Calculations with LDA in CP2K 2026.2 were run to find the biaxial strain in the (111) plane that brought the band gap of ZnO (zinc blende) to 0.577 eV within 0.007 eV. Only the settings -1.5, 0, +1.5 and +3 % were available for runs.

The search started at 0 %, which gave 0.638 eV. The first value was above the target. A probe at +1.5 % was made next and yielded 0.575 eV.

The run at +1.5 % gave 0.575 eV, which met the target of 0.577 eV. In total, two runs were needed. Interpolation between the runs placed the exact value of 0.577 eV at about +1.45 %.